Using the unnamed code with PBEsol, we locate the pressure at which Nb2InC (P6_3/mmc) reaches a density of 8.71 g/cm³ to within 0.02 g/cm³. The available settings are limited to 0, 0.3, 0.7, 1.5, 3, 5 and 7.5 GPa.

The first run, at 5 GPa, gives 8.61 g/cm³.

So far the result is too low. From physics, pressure raises the density. This points to 7.5 GPa, and the run gives 8.72 g/cm³.

At 7.5 GPa, the value of 8.72 g/cm³ lies within the tolerance, so the search stops here after two runs.